The aim of this search is to find which of 14 crystals that contain nitrogen has a transverse speed of sound of 8.306 km/s, within 0.200 km/s. The transverse speed of sound is calculated for one candidate at a time with LDA in VASP. The table below gives the known mean atomic mass for every candidate.

```
candidate,structure,mean atomic mass (u)
YSc2AlN4,P2/m,32.73
HfSi4GeN8,R3m,33.97
Fe4N,Pm-3m,47.48
Al5GaN6,P31m,24.06
ScInN2,C2/m,46.95
B2PN,P-4m2,16.65
HfN,NiAs type,96.25
Sc2VN3,P-3m1,30.48
Ta2WN3,R32,97.96
Hf3TiN4,Pm-3m,79.92
Sc2Al3GaN6,P3m1,27.05
B2PN,R3m,16.65
Al2GaIn3N6,P31m,46.02
InAlN2,Pmn2_1,42.45
```

For crystals that contain nitrogen, a higher mean atomic mass has mostly been accompanied by a lower transverse speed of sound in earlier results. This relation is used to direct the search.

The search started from HfSi4GeN8, for which the calculated transverse speed of sound is 5.459 km/s. As the value is too low, the search moved to a lower mean atomic mass, taking B2PN (P-4m2) (16.65 u). The outcome was 8.248 km/s. As this agrees with the target of 8.306 km/s, the crystal in question is the one sought, found after two runs.